Using MACE with MACE-MPA-0+D3(BJ), candidates from 13 crystals that contain aluminium are calculated one by one until one has an elastic constant C13 of 87 GPa within 3 GPa. Listed below is the formation energy for each candidate, taken from earlier calculations.

```
candidate    structure  formation energy (eV/atom)
Al3InO6             R3                       -2.84
Al2PN             P3m1                       -0.81
Al4GaInN6         P3m1                       -1.10
Al3BP2N2         P-4m2                       -0.84
YAlO3              R-3                       -3.41
Mg2AlAgSe4       I-42m                       -0.92
Mg2Al2Te2S3      P-3m1                       -1.05
Al2GaInO6        P-6m2                       -2.21
Al5InP6           P31m                       -0.50
AlGaCu2O4         R-3m                       -1.85
AlGaBi2O6          R-3                       -2.02
AlIn3Bi4          P3m1                        0.12
HfAl2SnO6       P4/mmm                       -2.70
```

Earlier results for crystals that contain aluminium show that those with a higher formation energy mostly have a lower elastic constant C13. This guides the choice.

Starting with YAlO3 gives 101 GPa. Too high. Turning to a higher formation energy, the next candidate is Al3InO6 (-2.84 eV/atom), which gives 113 GPa. Contrary to the rule of thumb, Al3InO6 takes the result away from the target, showing that formation energy is not the whole story. Searching continues. Since the result exceeds the target, AlGaBi2O6 follows, with a higher formation energy of -2.02 eV/atom, and yields 52 GPa. Linear estimate: a formation energy near -2.49 eV/atom. The closest remaining candidate is HfAl2SnO6 at -2.70 eV/atom, which yields 126 GPa. From the last two results, a straight line points to a formation energy near -2.34 eV/atom. Running Al2GaInO6, at -2.21 eV/atom, gives 84 GPa. With a result matching 87 GPa, this crystal is the one looked for. It took five runs.